Choosing the pressure for a set mean nearest-neighbour distance in Al3InAs4 (P2/m)

Wanted is the pressure at which the mean nearest-neighbour distance of Al3InAs4 (P2/m) comes to 2.60 Å, give or take 0.01 Å. The answer comes from calculations with PBEsol in VASP. Results can be obtained at 0, 2.5, 5 and 7.5 GPa only.

The search starts at 0 GPa. The result is 2.62 Å. So far the value is too high. It is known that pressure usually brings the atoms closer together. This points to 5 GPa as the next setting. The result is 2.58 Å. The linear estimate from the last two runs is about 2.5 GPa. The next run uses the nearest available setting, 2.5 GPa, and gives 2.60 Å. This matches the target of 2.60 Å within the tolerance. The search stops here.